## Adjusting the strain along [0001] under uniaxial stress until AuPbO2 (P6_3/mmc) has the wanted uniaxial stress

For AuPbO2 (P6_3/mmc), I look for the strain along [0001] under uniaxial stress at which the uniaxial stress comes to 0.849 GPa, within 0.200 GPa, using PBE in Quantum ESPRESSO. The available runs cover -1.6, -0.8, +0.8 and +1.6 %, with nothing in between.

Starting at -1.6 %, I get a value of -1.804 GPa. So far the value comes out too low. I choose -0.8 % next because more stretching needs more tensile stress, and it gives -0.899 GPa. Drawing a straight line through the last two results, I expect the target near +0.75 %. I run the nearest available setting, +0.8 %, and get 0.930 GPa. So +0.8 % does it, with 0.930 GPa, after three runs.